Which of 13 crystals that contain tungsten has a Young's modulus of 61 GPa, within 1 GPa? Calculations in the unnamed code with rVV10 answer this, one candidate after another. The volume per atom of every candidate is known from earlier calculations. It is shown below.

| candidate | structure | volume per atom (Å³) |
|---|---|---|
| WMoTe2Se2 | P-6m2 | 23.852 |
| WMoSe4 | P-6m2 | 21.357 |
| W2Te3S | Cm | 24.783 |
| WTe2 | R3m | 26.761 |
| WMoTe4 | Pmmn | 26.614 |
| WMoSe4 | P-3m1 | 21.354 |
| W3Te4S2 | P1 | 24.378 |
| WMo3Te8 | Pmm2 | 26.602 |
| WMoTe4 | P-6m2 | 26.603 |
| TaWTe4 | P-6m2 | 27.439 |
| WMo3Te8 | P-6m2 | 26.596 |
| WMoTe2S2 | Cm | 22.970 |
| WS2 | P6_3/mmc | 18.599 |

For crystals that contain tungsten, earlier results link volume per atom and Young's modulus. When the volume per atom is larger, the Young's modulus is mostly lower. This guides the search. First, WMoTe4 (Pmmn) is calculated. Its Young's modulus is 68 GPa. The value lies above the target. So the next candidate should have a larger volume per atom. We take TaWTe4, whose volume per atom is 27.439 Å³. The result is 61 GPa. This is within the tolerance of the target. This crystal is the one we were looking for.